Finding the biaxial strain in the (0001) plane that gives W2Mo2Se3S5 (P3m1) a wanted volume per atom

Using rVV10 in the unnamed plane-wave code, the volume per atom of W2Mo2Se3S5 (P3m1) is calculated at several values of the biaxial strain in the (0001) plane until it comes to 19.92 Å³, within 0.05 Å³. Only the following settings can be run: 0, +1.2, +2.4 and +3.6 %.

Run 1 is at 0 %. It gives 19.57 Å³.
Current value: too low. Because stretching a crystal usually gives it more volume, the search moves toward +1.2 %. Result: 19.93 Å³.
Since this lies within the tolerance, the setting is accepted and the search ends.
If the runs are interpolated, the value 19.92 Å³ is reached at roughly +1.17 %.